At which strain along [111] under uniaxial stress does the mean nearest-neighbour distance of HgTe (zinc blende) reach 2.8272 Å, within 0.0006 Å? We answer this with SG4 calculations in VASP. Runs are only possible at the following settings: -1, 0, +1 and +2 %.

The search begins at +1 %, with a result of 2.8240 Å.
It is well established that stretching a crystal usually moves its atoms apart. With the current value too low, the sensible next choice is +2 %, and it yields 2.8274 Å.
This is close enough to the target of 2.8272 Å, within the tolerance, and the search ends after two runs.
An interpolation between the runs places the exact value of 2.8272 Å at roughly +1.94 %.